For SrRuO3 (I4/mcm), the biaxial strain in the (001) plane giving a volume per atom of 12.58 Å³, to within 0.03 Å³, was sought through a series of calculations with PBE in GPAW. Calculations could be carried out only at -2.4, -1.2, 0, +1.2 and +2.4 %.

The run at +2.4 % came first and gave 12.75 Å³. The result up to this point was too high. Because stretching a crystal usually gives it more volume, the setting was changed to +1.2 %. This gave 12.57 Å³. With this value inside the tolerance, the search was complete after two runs. Interpolating between the runs, exactly 12.58 Å³ would have been reached at about +1.27 %.